# Biaxial strain in the (001) plane as a control on the density of InP (zinc blende)

For InP (zinc blende), we search for the biaxial strain in the (001) plane that yields a density of 4.70 g/cm³ within 0.01 g/cm³, running rev-vdW-DF2 calculations in VASP. We restrict the runs to -2, -1, 0, +1 and +2 %, and no intermediate settings are computed.

Starting at 0 %, we find 4.65 g/cm³.

The current result is too low, and stretching a crystal usually lowers its density. The next run therefore uses -1 % and yields 4.69 g/cm³.

This meets the target of 4.70 g/cm³ within the tolerance, so no further runs are needed.